We look for a crystal among 11 films that contain tin with an ionisation energy of 4.773 eV, to within 0.090 eV. Each run covers one candidate, with r2SCAN in the unnamed plane-wave code. Earlier calculations give the following band gap for the candidates:

| candidate | crystal structure | film | band gap (eV) |
|---|---|---|---|
| Be5Sn5As4P6(110) | – | 10 Å, As at the surface | 0.57 |
| SnPb4Te2S3(010) | I4mm | 9.3 Å | 0.56 |
| Sr2HfSnO6(100) | I4/m | 11.5 Å | 3.31 |
| Li2SnF6(10-10) | P-31m | 17.5 Å | 6.36 |
| SnPbSe2(11-20) | R-3m | 4.3 Å | 1.52 |
| NaSnP(11-20) | P6_3mc | 9.8 Å | 0.34 |
| SrCdSnH2(11-20) | P3m1 | 14.2 Å | 0.48 |
| SiGe2Sn(100) | Pmn2_1 | 8.2 Å, H-capped | 1.36 |
| Sr2SnO4(110) | Cmce | 13.0 Å | 2.92 |
| Mg2SnS3(010) | Immm | 11.0 Å | 2.17 |
| GeSn4Te5(100) | I4 | 4.9 Å | 0.57 |

The choice is guided by earlier results for films that contain tin: there, a larger band gap mostly means a higher ionisation energy. GeSn4Te5(100) comes first and gives 4.481 eV. Since the value is too low, we pick SiGe2Sn(100), whose band gap is larger at 1.36 eV. The result is 4.686 eV. This is the crystal that was looked for, and the search ends.